Target: a substitution energy of 5.874 eV, within 0.200 eV, among 13 germanium-doped crystals. Calculations are r2SCAN in the unnamed code, one candidate per run. The change in volume per atom for every candidate is known from previous runs. Here they are:

```
candidate  crystal structure                      defect  change in volume (%)
GaInSb2                  R3m  Ge-doped, cell of 32 atoms                 −0.48
ZnSiP2                 I-42d  Ge-doped, cell of 32 atoms                  0.63
WSi2                  I4/mmm  Ge-doped, cell of 27 atoms                  1.98
AlCuS2                 I-42d  Ge-doped, cell of 32 atoms                  1.31
Al2O3                   C2/m  Ge-doped, cell of 60 atoms                  1.08
TaNb3Al12               P2/m  Ge-doped, cell of 32 atoms                  0.00
AlN                 wurtzite  Ge-doped, cell of 48 atoms                  3.81
MoN                 P6_3/mmc  Ge-doped, cell of 32 atoms                  1.32
Ir                       fcc  Ge-doped, cell of 27 atoms                  0.06
V2GaC               P6_3/mmc  Ge-doped, cell of 32 atoms                 −0.09
Al2Ru                 I4/mmm  Ge-doped, cell of 48 atoms                  0.08
Cu3AsS4                I-42m  Ge-doped, cell of 32 atoms                 −0.23
InP                rock salt  Ge-doped, cell of 32 atoms                  0.95
```

Earlier results for germanium-doped crystals show that those with a larger change in volume per atom mostly have a higher substitution energy. I use this to choose the next candidate.

For Ge-doped V2GaC, the first candidate, the result is 0.136 eV. That is too low, so next is a crystal with a larger change in volume per atom: Ge-doped WSi2, at 1.98 %. It gives 5.750 eV. Close enough to 5.874 eV. This is the one.